Picking a crystal from crystals that contain titanium by its density

Which of 9 crystals that contain titanium has a density of 4.327 g/cm³, within 0.090 g/cm³? To find out, the density is calculated with rVV10 in the unnamed plane-wave code, one candidate at a time.

The following table gives the known mean atomic mass for every candidate.

```
candidate      structure  mean atomic mass (u)
HfTiSe6               Pm                    88
TiAl2GaSb2As2      P-4m2                    71
TiAlI6                R3                   105
Ti3Te4S2              P1                    80
Ti4Te3Se4S            Pm                    77
Hf3TiTe8            R-3m                   134
Ti4Te3Se3S2         P3m1                    73
TiFeTe4             P2/m                   102
TiS5                Cmcm                    35
```

The choice is guided by a trend seen in earlier results for crystals that contain titanium: those with a higher mean atomic mass mostly have a higher density as well.

The calculation begins with Ti4Te3Se4S and returns 5.271 g/cm³. That is too high, so the next candidate should have a lower mean atomic mass: TiAl2GaSb2As2, with 71 u. It gives 4.276 g/cm³. This result is close enough to the target of 4.327 g/cm³, which makes this crystal the one sought.